Calculations with HSE06+D3 in VASP 6.6.1 are used to determine the share of S replaced by Se at which InS (R-3m) attains a band gap of 1.160 eV, to within 0.030 eV. The calculations, however, can be carried out only at the settings 0, 12.5, 62.5, 87.5 and 100 %, and the answer must therefore be sought among these values.

At 87.5 %, the starting point, the result is 1.245 eV.

The value so far lies above the target, but one run alone does not reveal the direction in which to move, so a second is made at 100 %, giving 1.171 eV. With this value inside the tolerance, the search comes to an end.